Which strain along [0001] under uniaxial stress gives Mg4SiGeO8 (P3m1) the uniaxial stress we want

We want the strain along [0001] under uniaxial stress at which Mg4SiGeO8 (P3m1) has a uniaxial stress of -3.460 GPa, give or take 0.500 GPa. I used PBEsol in VASP to find it. Any run would have to use one of -1.6, -0.8, +0.8 and +1.6 %.

Starting at -0.8 %, I got -2.395 GPa. Right now the value is too high. Since more stretching needs more tensile stress, I moved to -1.6 %. The value there is -4.789 GPa. Between the neighbouring settings -1.6 % and -0.8 %, the result passes through -3.460 GPa. Neither of them lands within the tolerance, though. -0.8 % comes closest, with -2.395 GPa. If the result changed linearly between them, the target would sit at roughly -1.16 %.